Which of 14 sheets that contain gallium has an electron affinity of 3.829 eV, to within 0.040 eV? We calculate the electron affinity one candidate at a time with PBE in GPAW 26.7.0.

The table below lists the mean nearest-neighbour distance of each candidate, taken from earlier calculations.

| candidate | mean nearest-neighbour distance (Å) |
|---|---|
| Ga3SeS2 | 2.3931 |
| AlGa5Te5Se | 2.5578 |
| Ga6Te2Se3S | 2.4861 |
| Ga2In6Se5S3 | 2.5433 |
| GaCl3 | 2.4021 |
| GaIn2S3 | 2.4692 |
| GaIn3Te2SeS | 2.6144 |
| Ga2BiSbTe6 | 2.7872 |
| GaBi2SbTe6 | 2.9514 |
| GaAgBr4 | 2.6136 |
| GaGeBiSe4 | 2.6365 |
| AlGa2Se2S | 2.4126 |
| GaInSeS | 2.5305 |
| Ga2TeSe | 2.5260 |

Among sheets that contain gallium, a larger mean nearest-neighbour distance has in earlier results mostly gone with a larger electron affinity, and we use this to pick the next candidate. First we calculate Ga2In6Se5S3 and obtain 4.473 eV. The result is above the target. Next is Ga3SeS2, with a smaller mean nearest-neighbour distance of 2.3931 Å, which gives 3.825 eV. This is the crystal we were after, which ends the search after two runs.